A screen of crystals of 5 elements for a chosen minimum direct gap

Among 12 crystals of 5 elements, the workflow searches for one with a minimum direct gap of 1.115 eV within 0.090 eV. The minimum direct gap is obtained from vdW-DF-cx calculations in SIESTA, one candidate at a time.

Previous calculations have determined the volume per atom of each candidate. These values are collected in the table below.

| candidate | structure | volume per atom (Å³) |
|---|---|---|
| ZrZn4Si2GeN8 | P1 | 11.480 |
| AlInCu2SeS3 | P1 | 20.813 |
| CdAgHCO3 | P-6m2 | 11.998 |
| Rb2Ti2Au2PN3 | Fmm2 | 23.596 |
| RbCdHCO3 | P-6m2 | 14.189 |
| MgCdGeSnO6 | R3 | 11.363 |
| LiScNbAlO6 | Pm | 12.348 |
| Rb2Zr2Au2PN3 | Fmm2 | 25.047 |
| CsCdHCO3 | P-6m2 | 15.471 |
| LaMgTlMoO6 | F-43m | 12.585 |
| RbLaMgMoO6 | F-43m | 12.542 |
| KCdHCO3 | P-6m2 | 13.249 |

In earlier results for crystals of 5 elements, the minimum direct gap mostly falls as the volume per atom rises, so that a larger volume per atom goes with a smaller minimum direct gap. The candidates are chosen accordingly.

For the first candidate, LaMgTlMoO6, the calculation gives 1.648 eV. Because the value is too high, the search turns to CsCdHCO3, which has a larger volume per atom (15.471 Å³). The calculation gives 0.837 eV. From the last two points, a straight line predicts a volume per atom of roughly 14.482 Å³. The nearest remaining crystal is RbCdHCO3, with 14.189 Å³. It yields 1.098 eV. With this result inside the tolerance, the crystal is identified, and the workflow stops after three runs.